**Finding a crystal with a target minimum direct gap among crystals that contain lithium**

Among 13 crystals that contain lithium, we look for a minimum direct gap of 2.6 eV, within 0.1 eV, by computing one candidate at a time with PBE in the unnamed plane-wave code.

The table below gives the formation energy of every candidate from earlier calculations.

```
candidate	formation energy (eV/atom)
KLiAu2S2 (Amm2)	-0.6695
Ca4LiGaAs4 (Cm)	-1.0038
LiAgF2 (Pmn2_1)	-1.9249
LiIn2CuS4 (I-4)	-0.7244
LiAuO (I4/mmm)	-0.9886
Li2ZnSeO (P4/mmm)	-1.3039
Li2TaNbO6 (P4/m)	-2.5422
Li2TaVO6 (R3)	-2.4769
LiNbO3 (R-3c)	-2.5448
LiReO4 (Fd-3m)	-1.8522
Rb2Li2AsBr (R3m)	-0.6854
LiIn2CuSe4 (I-4)	-0.6554
LiInSe2 (Pna2_1)	-0.8799
```

The choice of candidates follows a trend seen in earlier results for crystals that contain lithium. In these, a higher formation energy usually comes with a smaller minimum direct gap.

The first candidate is LiInSe2, whose minimum direct gap comes out at 1.6 eV. A lower formation energy should raise the result, so we calculate Li2ZnSeO, with -1.3039 eV/atom, and find 0.4 eV. Contrary to the rule of thumb, Li2ZnSeO takes the value further from the target. The formation energy evidently does not decide the outcome alone, and the search goes on. A lower formation energy should raise the result, so we calculate LiNbO3, with -2.5448 eV/atom, and find 2.6 eV. With this result inside the tolerance, the search identifies this crystal and concludes after three runs.